Candidates: 14 crystals of three elements. Wanted: a density of 9.2 g/cm³, allowing 0.3 g/cm³. Each is calculated in turn with PBEsol in VASP. The table gives the mean atomic mass of every candidate, already known before the search.

```
candidate	mean atomic mass (u)
Ti6Ga16Ni7 (Fm-3m)	62.54
MgCd5Se6 (P3m1)	88.35
Zn3Cd2O5 (Imm2)	50.10
NaAu2N (P4/mmm)	107.73
GaAl3As4 (Cm)	56.29
AgAuPd2 (Pmm2)	129.42
Ag6Au5Sb3 (P3m1)	142.67
LaPdSn (P-62m)	121.35
Zr3TiO8 (P-4m2)	37.46
InBN2 (P3m1)	38.41
GeSn4C (Cm)	93.25
InSbO4 (P-4m2)	50.10
Zn2Sn2C3 (R3m)	57.74
Al3Sb2As (Cmcm)	66.56
```

Earlier results for crystals of three elements show that those with a higher mean atomic mass mostly have a higher density. Used this to choose the next candidate.

Run 1: Al3Sb2As, with a density of 5.2 g/cm³.

Too low, so next a crystal with a higher mean atomic mass: LaPdSn (mean atomic mass 121.35 u), which gives 8.7 g/cm³.

A straight line through the last two results puts the target at a mean atomic mass of about 129.18 u. Nearest of those left is AgAuPd2, at 129.42 u, and it gives 13.8 g/cm³.

Search finished after three runs with no match. On the present results and the search rule, the mean atomic mass wanted lies between 121.35 u and 129.42 u. The untried candidates all fall outside that range. Of those calculated, LaPdSn came closest, at 8.7 g/cm³.